Calculations with PET-OMat-S+D3(BJ) in UPET 0.3.1 were made one candidate at a time to find which of 10 crystals that contain phosphorus had an estimated Vickers hardness of 5.49 GPa, with a tolerance of 0.10 GPa.

The bulk modulus of each candidate was known from earlier calculations and is listed in the following table.

```
candidate	bulk modulus (GPa)
Ga5InP6 (P3m1)	77.36
AlGaIn2P4 (P-4m2)	74.34
AlIn4AsP4 (Cm)	66.05
GaP (zinc blende)	82.07
Al2BAsP2 (I-4m2)	99.64
B4Sb2AsP (I-42m)	119.18
Al5InP6 (C222)	83.42
Ga5InP6 (Cm)	77.92
Ga5AsP4 (Imm2)	77.99
Ga4In4Sb4AsP3 (P3m1)	54.73
```

Previous results had indicated that, among crystals that contain phosphorus, a higher bulk modulus usually meant a higher estimated Vickers hardness, and candidates were chosen with this in view.

1. The first candidate was AlIn4AsP4, whose estimated Vickers hardness came out at 4.88 GPa.
2. As the value was below the target, Ga5InP6 (P3m1) was calculated next, having a higher bulk modulus, 77.36 GPa. It gave 6.50 GPa.
3. By a linear estimate through the last two results, the target lay at a bulk modulus of about 70.31 GPa. Of those not yet calculated, AlGaIn2P4, at 74.34 GPa, came closest. It gave 5.55 GPa.

This crystal was therefore the one sought, and the search ended after three runs.